**Biaxial strain in the (001) plane required for a target in-plane stress in GeO2 (P4_2/mnm)**

Calculations with PBE in VASP 6.6.1 determine the biaxial strain in the (001) plane at which GeO2 (P4_2/mnm) has an in-plane stress of -2.758 GPa, to within 0.500 GPa. The available settings are limited to -1.6, -0.8, +0.8 and +1.6 %.

Starting at +1.6 %, the calculation gives 4.649 GPa. The last result was too high. Given that more stretching needs more tensile stress, +0.8 % is chosen next. It yields 2.461 GPa.

By a linear estimate the target lies at about -1.11 %. The next run is at the nearest available setting, -0.8 %: -2.730 GPa. The target is -2.758 GPa, and this result is within tolerance. The search ends after three runs.

Complete run log, in sequence:

| strain (%) | in-plane stress (GPa) |
|---|---|
| 1.6 | 4.649 |
| 0.8 | 2.461 |
| -0.8 | -2.730 |